WMoTe2S2 (P-6m2): adjusting pressure to reach a set maximum zone-centre phonon frequency without LO shift

We looked for the pressure at which WMoTe2S2 (P-6m2) has a maximum zone-centre phonon frequency without LO shift of 412.40 cm⁻¹, to within 0.70 cm⁻¹, using PBE+D3(BJ) in VASP. Runs were only possible at 0, 2, 4 and 6 GPa.

The first run, at 0 GPa, gave 403.08 cm⁻¹.

After the first run at the end of the range gave too low a value, the only settings left were on one side of it. We ran 2 GPa next. The result was 407.84 cm⁻¹.

A linear estimate from the last two runs gave about 3.9 GPa. At 4 GPa, the nearest available setting, the result was 412.37 cm⁻¹.

It lay within the tolerance, and the search stopped there.